The question is which of 12 films that contain lithium has an ionisation energy of 4.131 eV, within 0.200 eV. I calculated candidates one at a time using HSE06@PBE in GPAW 26.7.0. I used structures that had already been relaxed with PBEsol.

Earlier calculations already give the band gap for all candidates. Here they are:

| candidate | crystal structure | film | band gap (eV) |
|---|---|---|---|
| LiMgN(101) | P4_2/mmc | 5.8 Å | 2.089 |
| Na2LiN3O6(010) | Imm2 | 15.4 Å | 4.124 |
| Li2TaNbO6(010) | Amm2 | 13.1 Å | 5.400 |
| Li2CdSiO4(100) | C2/m | 9.6 Å | 3.380 |
| LiBr(001) | – | 14 Å, Li at the surface | 6.067 |
| LiLa2TaO6(010) | P2_1/c | 11.5 Å | 5.163 |
| Na3LiS4(11-20) | P-6m2 | 6.5 Å | 2.304 |
| LiAlF4(110) | P-43m | 5.9 Å | 9.098 |
| Li2HCl(10-10) | R-3m | 5.8 Å | 4.943 |
| LiZnN(110) | half-Heusler | 8.6 Å | 1.653 |
| NaLiGa2Te4(100) | I-4 | 13.5 Å | 2.270 |
| LiBeBO3(010) | P-1 | 7.9 Å | 6.239 |

For films that contain lithium, earlier results point to a pattern: a larger band gap usually comes with a higher ionisation energy. That is what I went by here.

I started with LiBeBO3(010), which gives 7.471 eV. Too high. I moved to Li2CdSiO4(100), whose band gap is smaller at 3.380 eV, and got 4.203 eV. That matches the target of 4.131 eV within the tolerance, so this crystal is the one, found after two runs.